The band gap of Li2O (Pnma) as a function of thickness of a film with (001) faces

Using r2SCAN in the unnamed plane-wave code, we search for the thickness of a film with (001) faces at which Li2O (Pnma) has a band gap of 2.80 eV, to within 0.02 eV. Calculations are available only at 5.8, 8.7, 11.7 and 14.6 Å.

A first run at 11.7 Å returns 3.11 eV.

With the value too high and only one point available, the direction is unclear. A second run at 14.6 Å gives 3.13 eV.

The last step moved in the wrong direction, so the next run is at 8.7 Å, on the other side. It gives 3.03 eV.

The last step moved in the right direction but not far enough, so the next run is at 5.8 Å, further on. It gives 2.81 eV.

The search ends at 5.8 Å, where the result, 2.81 eV, agrees with 2.80 eV within the tolerance.